The question was which biaxial strain in the (0001) plane brings the density of LaNdO3 (P3m1) to 7.338 g/cm³, give or take 0.008 g/cm³. I answered it with LDA runs in VASP. Keep in mind that the settings are limited to -1.6, -0.8, 0, +0.8 and +1.6 %.

First I tried 0 %. The result was 7.404 g/cm³. So far the value is too high. Since stretching a crystal usually lowers its density, the next setting should be +1.6 %. It gives 7.324 g/cm³. The runs at 0 % and +1.6 % bracket the target. Next was +0.8 %, in between. That gave 7.362 g/cm³. No setting hits the target. +0.8 % and +1.6 % sit next to each other, and 7.338 g/cm³ falls between their results. Neither is close enough. The best is +1.6 % at 7.324 g/cm³. Linear interpolation puts the target at about +1.31 %.